### Screening of films with (001) faces that contain oxygen for a target surface energy

The search covers 10 films with (001) faces that contain oxygen, with the aim of finding a surface energy of 1.624 J/m² (tolerance 0.080 J/m²). Candidates were calculated one after another with rigid-ion Morse in LAMMPS.

Values of the mean nearest-neighbour distance from earlier calculations are collected below for all candidates.

```
candidate,crystal structure,film,mean nearest-neighbour distance (Å)
MgO(001),Pm-3n,6.6 Å,1.941
Ge2SnO6(001),C2/c,5.3 Å,1.794
ZrSnO4(001),I4_1/amd,5.2 Å,1.946
Ba2ZrO4(001),I4/mmm,20.2 Å,2.289
SrO(001),rock salt,15.6 Å,2.573
Al4SiO8(001),C2/m,22.1 Å,1.726
SrZrO3(001),Pnma,11.5 Å,2.163
ZnSnO3(001),C2/m,11.6 Å,1.957
MgSiO3(001),C2/m,16.5 Å,1.680
LiAlO2(001),P4_12_12,7.8 Å,1.740
```

Within films with (001) faces that contain oxygen, earlier results link a larger mean nearest-neighbour distance to a lower surface energy in most cases. The candidates were chosen on this basis. For Ba2ZrO4(001), the first candidate, the calculated surface energy is 0.617 J/m². The result is too low. The next candidate, MgO(001), has a smaller mean nearest-neighbour distance (1.941 Å) and gives 1.571 J/m². This crystal is the one sought, and the search ends after two runs.